Adjusting the density of HfNb2CN2 (Imm2) by strain along [010] under uniaxial stress

This section describes a search for the strain along [010] under uniaxial stress that brings the density of HfNb2CN2 (Imm2) to 10.06 g/cm³, within 0.01 g/cm³. All runs use PBEsol in VASP 6.6.1. The set of admissible settings is restricted to -2.4, -1.2, 0, +1.2 and +2.4 %.

An initial calculation at 0 % yields 10.16 g/cm³. The present value is too high. As stretching a crystal usually lowers its density, the appropriate next setting is +1.2 %. The calculation at this setting gives 10.09 g/cm³. The change was in the correct direction but insufficient. Continuing to +2.4 % gives 10.02 g/cm³. No available setting reproduces 10.06 g/cm³ within the tolerance. The neighbouring settings +1.2 % and +2.4 % bracket the target, and the better of them, +1.2 %, gives 10.09 g/cm³. A straight line through both results reaches the target at approximately +1.7 %.